## Tuning the strain normal to the plane of GeO2 (rutile) through the biaxial strain in the (001) plane

The question addressed by these PET-OMat-S+D3(BJ) calculations in UPET 0.3.1 is at which biaxial strain in the (001) plane the strain normal to the plane of GeO2 (rutile) equals 0.8 %, within a tolerance of 0.1 %. Only the settings -1.5, -0.75, +0.75 and +1.5 % were available for the runs.

Starting from -0.75 %, the first result is 0.5 %. At this point the result is too low. It is known that a crystal that is stretched in a plane usually gets thinner across it. This points the search toward -1.5 %, where the value is 1.0 %. Both neighbouring settings, -1.5 % and -0.75 %, miss the tolerance, although the target of 0.8 % lies between their results. The search therefore reports -1.5 % as the closest, with 1.0 %. Interpolating linearly between the two results gives an estimate of about -1.20 %.